This section determines the biaxial strain in the (001) plane at which Zn3GaNi3Sb (Amm2) attains a strain normal to the plane of -2.780 %, within 0.400 %, using PBEsol calculations carried out in VASP. Calculations are available at -2.4, -1.2, +1.2 and +2.4 % and at no other settings.

The search opens with a run at +1.2 %, which gives -1.581 %. With the current result too high, the next step follows from the fact that a crystal that is stretched in a plane usually gets thinner across it. That step is +2.4 %, and its value is -2.969 %. Here the result agrees with the target of -2.780 % to within the tolerance, and the search closes after two runs.